The question here is at which pressure the mean nearest-neighbour distance of Ga2Ge2Se5 (P-3m1) reaches 2.627 Å, within 0.004 Å. We answer it with rev-vdW-DF2 calculations in VASP. Runs can be done at 0, 2, 4 and 6 GPa, but not at any setting in between or beyond.

Our starting point is 0 GPa, which gives 2.655 Å. Physics helps here: pressure usually brings the atoms closer together. As the current value is too high, we move to 2 GPa. The result is 2.635 Å. We are getting closer but are not there yet. A run further on, at 4 GPa, gives 2.617 Å. Between 2 GPa and 4 GPa, two neighbouring settings, the result crosses the target of 2.627 Å, yet neither result is close enough to count. The best we can offer is 2 GPa, which gives 2.635 Å. Linear interpolation places the target near 2.9 GPa.

All runs from this study are collected in the following table, from first to last.

```
pressure (GPa)  mean nearest-neighbour distance (Å)
0                                             2.655
2                                             2.635
4                                             2.617
```